Searching among crystals of four elements for a crystal with a chosen longitudinal speed of sound

Among 12 crystals of four elements, one with a longitudinal speed of sound of 7.0 km/s within 0.1 km/s is sought. The calculations use PBEsol in the unnamed code, one candidate at a time. Listed here is volume per atom for the candidates, as found in earlier calculations.

<table>
<tr><th>candidate</th><th>structure</th><th>volume per atom (Å³)</th></tr>
<tr><td>TiTa8NbMo2</td><td>P-1</td><td>17.119</td></tr>
<tr><td>LaY2Cu3O6</td><td>C2/m</td><td>15.893</td></tr>
<tr><td>ScAlIn2N4</td><td>Cm</td><td>13.766</td></tr>
<tr><td>Al2Ga4PN5</td><td>C2</td><td>12.386</td></tr>
<tr><td>AlInAsP</td><td>Pmm2</td><td>23.988</td></tr>
<tr><td>ZnHg3Te2Se2</td><td>Cm</td><td>29.814</td></tr>
<tr><td>YGa2InO6</td><td>P-3m1</td><td>11.912</td></tr>
<tr><td>HfTaVC3</td><td>Imm2</td><td>10.676</td></tr>
<tr><td>Cd6Te3Se2S</td><td>P31m</td><td>30.439</td></tr>
<tr><td>ZnHgSeS</td><td>Pmm2</td><td>23.678</td></tr>
<tr><td>La2MgHfO6</td><td>R3</td><td>12.942</td></tr>
<tr><td>TaVMoP3</td><td>P-6</td><td>14.169</td></tr>
</table>

For crystals of four elements, earlier results indicate that longitudinal speed of sound mostly falls where volume per atom is larger. The search uses this to pick candidates. Starting with ZnHgSeS, the calculation gives 3.7 km/s. The value lies below the target. A candidate with a smaller volume per atom is needed. HfTaVC3, at 10.676 Å³, gives 7.0 km/s. Being within the tolerance, this crystal concludes the search.